### Screening crystals of three elements for a target minimum direct gap

Which of 11 crystals of three elements has a minimum direct gap of 1.894 eV? A deviation of up to 0.200 eV is accepted. The minimum direct gap is computed with GLLB-SC in GPAW, for one crystal after another. The structures used here come from a prior relaxation with PBEsol. The table below gives the known mean atomic mass of each candidate.

```json
[
  {"candidate": "Zn3Te2Se (I-4m2)", "mean atomic mass (u)": 88.39},
  {"candidate": "Hf3SnSe8 (P-4)", "mean atomic mass (u)": 107.16},
  {"candidate": "RbCuO (I4/mmm)", "mean atomic mass (u)": 55.00},
  {"candidate": "MgAl2S4 (spinel)", "mean atomic mass (u)": 29.50},
  {"candidate": "ZrSnS4 (Imma)", "mean atomic mass (u)": 56.36},
  {"candidate": "ZnAl2O4 (spinel)", "mean atomic mass (u)": 26.19},
  {"candidate": "GaAlN2 (Pm)", "mean atomic mass (u)": 31.18},
  {"candidate": "Cu2AuI3 (P3m1)", "mean atomic mass (u)": 117.46},
  {"candidate": "Ga3P2N (Cc)", "mean atomic mass (u)": 47.52},
  {"candidate": "Sr2AsBr (R-3m)", "mean atomic mass (u)": 82.52},
  {"candidate": "GaBO3 (R-3c)", "mean atomic mass (u)": 25.71}
]
```

For crystals of three elements, earlier results show a trend. Where the mean atomic mass is higher, the minimum direct gap is mostly smaller. The choice of candidates follows this trend. The search starts with ZrSnS4. The result is 1.313 eV. The value falls short of the target. A crystal with a lower mean atomic mass is chosen next: Ga3P2N, at 47.52 u. It gives 1.973 eV. This is the crystal the search was looking for. It was found after two runs.